Among 12 crystals that contain silver, we calculate the mean nearest-neighbour distance of one candidate at a time with PBEsol in VASP, looking for one within 0.02 Å of 2.11 Å. The table below gives the mean atomic mass, which is known for all candidates:

```
candidate   structure  mean atomic mass (u)
Ni2CuAgPd2       Amm2                    84
Al2Ni2CuAg       Amm2                    57
Al2CuAg        P4/mmm                    56
Na7AgO4          R-3m                    28
AgAu4Sn         P-6m2                   169
CuAg2Sn        P2_1/m                    99
AgC6           P6/mmm                    26
In4Ag5Sn           Cm                   112
AlAg2BS4          I-4                    48
Ag2Se          I4/mmm                    98
Ag3BrCl2       I4/mmm                    79
CdAg2SnS4       I-42m                    72
```

Among crystals that contain silver, a higher mean atomic mass has mostly gone together with a larger mean nearest-neighbour distance in earlier results. That helps decide which candidate to try.

1. Ag2Se goes first, and its mean nearest-neighbour distance comes out at 2.72 Å.
2. That is too high, so the next pick has a lower mean atomic mass: Na7AgO4, at 28 u. It gives 2.12 Å.

That settles it: this crystal is the one we were after.